Matching a target maximum zone-centre phonon frequency without LO shift within a set of crystals of four elements

Among 12 crystals of four elements, one with a maximum zone-centre phonon frequency without LO shift of 359 cm⁻¹, within 20 cm⁻¹, was searched for by calculating candidates one by one with PBE in the unnamed code. Below, the candidates are listed together with their bulk modulus, taken from earlier calculations.

```
candidate    structure  bulk modulus (GPa)
GaIn2Sb2As          Cm               42.81
Al4SbAsP2         Amm2               67.86
TiNbAlC         P6_3mc              158.90
ZnCd3Te2Se2       P3m1               39.80
GaIn2BiSb2          Cm               36.33
SrCaHf2O6         Pmm2              135.09
Mg3CdSeS3         Amm2               51.70
Mg4SiSn3As8       P3m1               44.36
Li2ZnSeO        P4/mmm               74.28
YSc4GaN6            C2              185.10
ScAlB2N4         P-42m              223.68
Zn4Te2SeS           Cm               51.21
```

Guided by earlier results for crystals of four elements, candidates were chosen on the basis that a higher bulk modulus mostly goes with a higher maximum zone-centre phonon frequency without LO shift among them.

Starting with Li2ZnSeO, we obtain a maximum zone-centre phonon frequency without LO shift of 484 cm⁻¹.

With the value above the target, we turned to GaIn2BiSb2, whose bulk modulus is lower at 36.33 GPa, giving 192 cm⁻¹.

Following the linear estimate of about 58.03 GPa for the bulk modulus, the next candidate was Mg3CdSeS3 (51.70 GPa), which yields 322 cm⁻¹.

With the value below the target, we turned to Al4SbAsP2, whose bulk modulus is higher at 67.86 GPa, giving 401 cm⁻¹.

With the results in hand and the search rule applied, the wanted crystal is expected to have a bulk modulus between 51.70 GPa and 67.86 GPa. Among the candidates not yet tried, none lies in that range, and the search therefore ends here. The closest value was found for Mg3CdSeS3, namely 322 cm⁻¹.